Here we search for the biaxial strain in the (001) plane at which the strain normal to the plane of Mg3Cd4Te6Se (Cm) equals 1.4 % to within 0.3 %, using PBEsol+D3 in SIESTA. The workflow supports runs at -2, -1, +1 and +2 % and at no other settings.

The starting point is +2 %, with a result of -2.9 %.

So far the result is too low. We know that a crystal that is stretched in a plane usually gets thinner across it, and that points the search toward -1 %. The run with -1 % gave 1.4 %.

This meets the target of 1.4 % within the tolerance, so no further runs are needed.